Calculations with MACE-MPA-0 in MACE are used to determine the strain along [001] under uniaxial stress at which ZrHf3O8 (Amm2) has a volume per atom of 11.208 Å³, within 0.020 Å³. Calculations are available only at -2, -1, 0, +1 and +2 %, so the question can be answered only for these settings.

The search begins at -1 %, where the result is 11.311 Å³.

As the result is too high and stretching a crystal usually gives it more volume, the search moves to -2 %. That run gives 11.218 Å³.

This lies within the tolerance, and the search ends.